Which of the crystals of space group P-3m1 has the minimum direct gap we want

Let's search 14 crystals of space group P-3m1 for one whose minimum direct gap comes to 6.9 eV, within 0.2 eV, calculating one candidate at a time with PBE in Quantum ESPRESSO. Each candidate comes with a known mean atomic mass:

```
candidate	mean atomic mass (u)
SrMg2N2	32.8
Rb4AuIrC4	77.9
Li4AlGa3O8	24.5
Rb2TiF6	37.0
Li2ZrN2	26.6
Ca2MgF6	24.3
Y2O3	45.2
AlInCu2S4	49.6
Rb4AuRhC4	69.0
K3Cr2CuO8	29.5
Cs2ZrWCl6	75.4
Cs2NaPb3I9	136.8
CaZn2As2	64.1
Al2GaInO6	33.5
```

Going by earlier results for crystals of space group P-3m1, those whose mean atomic mass is higher mostly have a minimum direct gap that is smaller. That steers the next pick. The first candidate is AlInCu2S4, and it gives 1.2 eV. Below the target. Next is Ca2MgF6, whose mean atomic mass is lower at 24.3 u, giving 6.8 eV. So this is the crystal we were looking for.